This part looks for the pressure that gives LaScO3 (C2/m) a lattice parameter c of 6.306 Å, within 0.002 Å. All runs use CHGNet 0.3.0 in the chgnet package. We can only run the calculation at 0, 3, 6, 9 and 12 GPa.

Our first run is at 0 GPa and gives 6.324 Å. So far the result is too high. We know that pressure usually shortens the lattice parameters, and that points the search toward 3 GPa. The run with 3 GPa gave 6.305 Å. This is close enough to the target of 6.306 Å, and the search ends after two runs.